## Screening of point defects in crystals that contain nitrogen by substitution energy

Which of 11 point defects in crystals that contain nitrogen has a substitution energy of 1.7 eV, within 0.2 eV? The substitution energy is calculated with PBEsol in VASP for one candidate at a time.

The following table reports the change in volume per atom of each candidate from earlier calculations.

| candidate | crystal structure | defect | change in volume (%) |
|---|---|---|---|
| Sc2Ga2InN5 | R3m | Cd-doped, cell of 40 atoms | 1.75 |
| ScGaInN3 | P3m1 | Si-doped, cell of 24 atoms | -1.14 |
| ScZr2InN4 | R3m | Ga-doped, cell of 32 atoms | -1.41 |
| ZrTiN2 | R-3m | Mo-doped, cell of 28 atoms | 0.20 |
| Al2GaInN4 | Pm | Mg-doped, cell of 32 atoms | 0.69 |
| GaAl3N4 | Pm | O-doped, cell of 32 atoms | 0.91 |
| Ga4AsN3 | P-43m | Pb-doped, cell of 32 atoms | 2.70 |
| W4MoN5 | P-6m2 | B-doped, cell of 40 atoms | 0.43 |
| ZrHf3N4 | Pm-3m | O-doped, cell of 32 atoms | 0.14 |
| VFeN2 | P-4m2 | W-doped, cell of 32 atoms | 1.10 |
| Ti8CN3 | P-4m2 | S-doped, cell of 24 atoms | 4.44 |

Among point defects in crystals that contain nitrogen, a larger change in volume per atom mostly goes with a higher substitution energy, according to earlier results. The search makes use of this.

1. For O-doped GaAl3N4, the first candidate, the calculation gives -0.3 eV.
2. Too low a value calls for a larger change in volume per atom, so Pb-doped Ga4AsN3 (2.70 %) follows. It gives 2.2 eV.
3. From a linear estimate, the target corresponds to a change in volume per atom of about 2.34 %. The search continues with Cd-doped Sc2Ga2InN5, whose change in volume per atom of 1.75 % is nearest, and obtains 2.8 eV.
4. With Cd-doped Sc2Ga2InN5, the result moved away from the target. The change in volume per atom is therefore not all that counts, and further candidates are needed. To bring the value down, the next candidate is W-doped VFeN2, with a smaller change in volume per atom of 1.10 %. Its result is 1.7 eV.

With this result the search for a crystal matching 1.7 eV is complete.